Finding the pressure at which InAu4Sb (F-43m) reaches a target volume per atom

Which pressure gives InAu4Sb (F-43m) a volume per atom of 19.209 Å³, allowing 0.060 Å³? The answer comes from calculations with SCAN, run in VASP. Runs can only be done at 0, 2, 4, 6 and 8 GPa. Nothing in between is available.

Starting at 0 GPa, the calculation returns 20.077 Å³. The value so far is too high. Since pressure lowers the volume per atom, the next run moves to 2 GPa, which gives 19.751 Å³. A straight line through the two latest runs crosses the target at about 5.3 GPa. The run at 6 GPa, nearest to this, gives 19.175 Å³. The target of 19.209 Å³ is met within the tolerance, and the search finishes after three runs.